# Finding the strain along [001] under uniaxial stress at which TiPd (Pmma) reaches a wanted uniaxial stress

This search targets a uniaxial stress of 1.8 GPa (within 0.2 GPa) for TiPd (Pmma), varying the strain along [001] under uniaxial stress. All runs use r2SCAN in the unnamed code. Runs can be performed at -1, -0.5, +0.5 and +1 %, but not at any intermediate setting.

We start at +0.5 %, which gives 0.9 GPa.

The result so far is too low. Since more stretching needs more tensile stress, we move to +1 %, which gives 1.7 GPa. The result falls within the tolerance, and no further runs are needed.